This entry finds the pressure at which the lattice parameter a of Ta4CN3 (R-3m) reaches 3.1045 Å, within 0.0010 Å. Calculations with PBEsol in VASP supply each value. Runs are possible at 0, 2.5, 5 and 7.5 GPa only.

Starting at 0 GPa, the calculation gives 3.1134 Å. So far the result is too high, and pressure usually shortens the lattice parameters. The next run therefore uses 5 GPa and yields 3.0965 Å. A linear estimate from the last two runs puts the target near 2.6 GPa. The run at 2.5 GPa, the closest setting available, gives 3.1046 Å. This lies within the tolerance, so the search stops here.